This search covers 11 crystals that contain gallium and targets a density of 5.048 g/cm³ within 0.100 g/cm³. The density is calculated for each candidate in turn, with PBE in Quantum ESPRESSO. The mean atomic mass is already known for each candidate and is listed below.

| candidate | mean atomic mass (u) |
|---|---|
| CaLiGaF6 (P-31c) | 25.64 |
| V2GaN (P6_3/mmc) | 46.40 |
| GaInHgTe4 (I-4) | 127.93 |
| YSc4GaN6 (P2/c) | 35.21 |
| GaIn3As2P2 (Cm) | 78.25 |
| NaGaO2 (Pna2_1) | 31.18 |
| GaAu3 (Cu3Au type) | 165.16 |
| GaIn2As3 (Cm) | 87.35 |
| Ga3InSb4 (P-43m) | 101.38 |
| Al2GaInN4 (P-42m) | 36.82 |
| YGaN2 (Pmc2_1) | 46.66 |

In earlier results for crystals that contain gallium, candidates with a higher mean atomic mass were mostly those with a higher density. This informs which one we try next. Starting with NaGaO2, we obtain a density of 3.767 g/cm³. Since the value falls short, we try YGaN2, whose mean atomic mass is higher at 46.66 u. It gives 5.262 g/cm³. A linear estimate from the last two points suggests a mean atomic mass near 44.44 u. Of those left, V2GaN, at 46.40 u, comes closest and yields 6.546 g/cm³. The result for V2GaN breaks the rule of thumb, a reminder that the mean atomic mass is not the only factor. The search continues. To bring the value down, the search moves to a lower mean atomic mass and takes YSc4GaN6 (35.21 u), which gives 4.939 g/cm³. Fitting a straight line to the last two results gives a mean atomic mass near 35.97 u. Running Al2GaInN4, at 36.82 u, yields 5.037 g/cm³. With this result the crystal meets the target of 5.048 g/cm³, and we stop after five runs.